## Locating a target lattice parameter c for NbRu (P4/mmm) by scanning the pressure

Using UPET at the PET-OMat-S level, we search for the pressure that brings the lattice parameter c of NbRu (P4/mmm) to 3.4115 Å within 0.0030 Å. Runs are available at 0, 3, 6 and 12 GPa and at no intermediate values.

Starting from 0 GPa, the result is 3.4260 Å. The value so far is too high. Since pressure usually shortens the lattice parameters, the next run uses 3 GPa and gives 3.4107 Å. This lies within the tolerance of the target, so the search ends after two runs.